The task is to pick from 13 crystals of four elements the one whose volume per atom comes within 0.50 Å³ of 10.34 Å³. Calculations with PET-OMat-S in UPET 0.3.1 are run for one candidate at a time. Before any calculation, the mean atomic mass of all candidates is known. It is listed below.

| candidate | mean atomic mass (u) |
|---|---|
| Al3Ga2InN6 (P3m1) | 34.9 |
| MnGaNiSn (F-43m) | 75.5 |
| HfNb2CN2 (Imm2) | 67.4 |
| TiTa2NbSi8 (C222) | 60.6 |
| TaPb2BiO6 (C2/m) | 90.0 |
| GaIn2SbAs2 (Cm) | 95.2 |
| Mg4TiSiO8 (F-43m) | 21.5 |
| NiAgAsBr (R3m) | 80.3 |
| In2Co3Pd3Sn2 (Pmm2) | 96.3 |
| NaYGe2O6 (P4/mmm) | 35.3 |
| Zn4TeSeS2 (P3m1) | 66.5 |
| Hf2Si2Ge3C (Amm2) | 80.4 |
| Mn3Co2PtSb3 (P3m1) | 93.7 |

Earlier results give a useful hint here. For crystals of four elements, a higher mean atomic mass mostly goes together with a larger volume per atom, so we can use the mean atomic mass of each candidate to guide the choice. We start with NiAgAsBr, for which the calculation gives 20.16 Å³. This is too high, so we turn to a crystal with a lower mean atomic mass: NaYGe2O6, whose mean atomic mass is 35.3 u. It gives 10.73 Å³. With this result the search ends, since the crystal matches the target of 10.34 Å³.